The question addressed here is at which pressure the lattice parameter a of RbF (rock salt) comes to 5.46 Å, allowing a deviation of 0.01 Å. Calculations with PBEsol, run in VASP, are used to answer it. Calculations in this data set can be run only at 0, 1, 2 and 3 GPa, and no intermediate settings are available.

A first calculation at 0 GPa returns 5.61 Å. The result up to here was too high. Given that pressure usually shortens the lattice parameters, the appropriate next setting was 2 GPa, and it gave 5.50 Å. A straight line through the last two runs reaches the target at about 2.7 GPa. The nearest available setting is 3 GPa, and the run there gives 5.46 Å. The result falls within the tolerance around the target 5.46 Å, which ended the search after three runs.

For reference, the following table gives each of these runs in the sequence in which they were performed.

```
pressure (GPa)  a (Å)
0                5.61
2                5.50
3                5.46
```